## Searching crystals of four elements for a chosen bulk modulus

This search goes through 10 crystals of four elements to find one with a bulk modulus of 192 GPa, within 8 GPa. Candidates are calculated one by one with MACE-MPA-0, using MACE. The table below lists the volume per atom for each candidate. These values come from earlier calculations.

| candidate | structure | volume per atom (Å³) |
|---|---|---|
| NbSi3Ge2C2 | P3m1 | 14.477 |
| LiTaGaS4 | Imma | 19.803 |
| Fe3CoNi2B6 | Amm2 | 7.816 |
| HfGeSn2O8 | Cmm2 | 11.823 |
| ZrHf2NbO8 | R3m | 10.938 |
| CoCu2Pd3Sn6 | P-3m1 | 19.663 |
| YAl4In3O12 | R3 | 11.056 |
| CrFeB7C | Pm | 7.131 |
| Hg4Te2SeS | P3m1 | 33.062 |
| ZnAg2SnS4 | Ama2 | 23.648 |

The choice is guided by earlier results for crystals of four elements. In these, the crystals with a larger volume per atom mostly have a lower bulk modulus. Candidate 1 is ZnAg2SnS4, with a calculated bulk modulus of 51 GPa. The result is below the target. The next choice is a crystal with a smaller volume per atom: ZrHf2NbO8, at 10.938 Å³. It gives 259 GPa. Linear estimate from the last two results: volume per atom about 15.032 Å³. The nearest remaining candidate, NbSi3Ge2C2 at 14.477 Å³, gives 130 GPa. Linear estimate: a volume per atom of about 12.776 Å³. Nearest candidate left: HfGeSn2O8, with 11.823 Å³. Result: 187 GPa. This crystal meets the target of 192 GPa within the tolerance. The search ends here, after four runs.